**Which of the crystals that contain hafnium has the wanted volume per atom**

The target is a volume per atom of 16.00 Å³, within 0.30 Å³, and the candidates are 15 crystals that contain hafnium. Calculations with r2SCAN+SOC in the unnamed code are run for one of them at a time.

The table below lists the known mean atomic mass of each candidate.

| candidate | mean atomic mass (u) |
|---|---|
| Hf2AlSi2 (Immm) | 88.0 |
| HfTaMoC3 (Imm2) | 81.9 |
| HfSn2 (P6_222) | 138.6 |
| Hf2C (CdI2 type) | 123.0 |
| Hf3AlC2 (P6_3/mmc) | 97.7 |
| ZrHf3O8 (P-4m2) | 62.9 |
| ZrHfNbN3 (P3m1) | 67.4 |
| ZrHfN2 (R-3m) | 74.4 |
| ZrHf2N (Cmmm) | 115.6 |
| HfSnO4 (P-4m2) | 60.2 |
| Hf2GaC (P6_3/mmc) | 109.7 |
| Hf3TiO8 (I-42m) | 59.3 |
| HfGeO4 (I4_1/a) | 52.5 |
| HfZn3Al2Ga (C2/m) | 71.2 |
| Hf3Ta5N8 (Amm2) | 97.0 |

In earlier results for crystals that contain hafnium, the mean atomic mass and the volume per atom mostly rise together: a higher mean atomic mass tends to come with a larger volume per atom. This informs which candidate we take. The search begins with ZrHf2N, whose volume per atom turns out to be 17.62 Å³. Too high. The next candidate, Hf2GaC, has a lower mean atomic mass of 109.7 u and gives 16.15 Å³. That matches the target of 16.00 Å³, so this crystal is the one sought.